The aim was a maximum zone-centre phonon frequency without LO shift of 653.7 cm⁻¹ for ZrO2 (P4_2/nmc), to within 3.0 cm⁻¹, by adjusting the biaxial strain in the (110) plane. The calculations used PBE in VASP. The available settings are limited to -3.6, -2.4, -1.2 and 0 %, so the answer has to be taken from among these.

At 0 %, the calculation gives 621.2 cm⁻¹. Since the starting point was an extreme setting and the result was too low, the search can only move in one direction. The next candidate is -2.4 %, and it yields 653.0 cm⁻¹. With the result inside the tolerance, the search stops at this point.